Sc2ZnO4 (spinel): biaxial strain in the (001) plane required for a given in-plane stress

For Sc2ZnO4 (spinel), the biaxial strain in the (001) plane giving an in-plane stress of −5.8 GPa, to within 0.5 GPa, was sought through a series of calculations with rigid-ion Morse in LAMMPS. The runs were restricted to the following settings: -2, -1, +1 and +2 %.

The run at −1 % came first and gave −2.6 GPa.

It was known that more stretching needs more tensile stress. As the value was too high, −2 % was chosen next, and it gave −5.5 GPa. With this value inside the tolerance, the search was complete after two runs.